A band gap to order: picking from crystals that contain tellurium

Among 12 crystals that contain tellurium, we look for one whose band gap is 2.9 eV, give or take 0.1 eV, using r2SCAN+SOC in VASP 6.6.1 to calculate one candidate after another. The mean atomic mass of every candidate is already known and listed below.

```
candidate      structure  mean atomic mass (u)
ZnTe         zinc blende                  96.5
SnPbTe2           P4/mmm                 145.3
GaInTe3              R32                 113.5
CdTe         zinc blende                 120.0
MgTe            wurtzite                  76.0
PbTe           CsCl type                 167.4
MgPb4Te3Se2        I-4m2                 139.4
BeTe         zinc blende                  68.3
HgTe         zinc blende                 164.1
MgTe         zinc blende                  76.0
MgCd4Te3Se2        I-4m2                 101.5
NbTe           NiAs type                 110.3
```

Among crystals that contain tellurium, a higher mean atomic mass has mostly gone with a smaller band gap in earlier results, and the search uses this to pick candidates.

The first candidate is PbTe, with a band gap of 0.0 eV.

The result is too low. Aiming higher, we pick a candidate with a lower mean atomic mass, namely MgTe (wurtzite) with 76.0 u, and obtain 2.9 eV.

This crystal meets the target, and the search stops here.